I wanted to find out which of 11 crystals that contain lead had a Young's modulus of 140 GPa, within 7 GPa. The candidates were calculated one at a time with MACE-MPA-0 in MACE. From earlier calculations, the mean nearest-neighbour distance of every candidate was already known. These values are listed below.

| candidate | structure | mean nearest-neighbour distance (Å) |
|---|---|---|
| Ge3Sn4Pb3 | Imm2 | 2.75 |
| Ge5Pb2C | P3m1 | 2.43 |
| Ba2Zr4SnPbO12 | Amm2 | 2.19 |
| SrSn2PbO6 | Pmm2 | 2.17 |
| Ba2TaPbO6 | P4/mmm | 2.26 |
| HfAl2PbO6 | P4/mmm | 2.00 |
| HfSiGePbO8 | P2 | 1.90 |
| SrSnPb | P6_3/mmc | 3.15 |
| Ge2PbC | R3m | 2.19 |
| SiGePb | Cm | 2.51 |
| TiAl2PbO6 | P4/mmm | 1.99 |

Since earlier results for crystals that contain lead mostly paired a larger mean nearest-neighbour distance with a lower Young's modulus, this was used to decide which candidate to try.

The first candidate was TiAl2PbO6, with a calculated Young's modulus of 217 GPa. Because the result was too high, the search turned to a larger mean nearest-neighbour distance. Ba2TaPbO6, with a mean nearest-neighbour distance of 2.26 Å, gave 144 GPa. Since this was close enough to 140 GPa, this crystal was the one looked for and the search ended after two runs.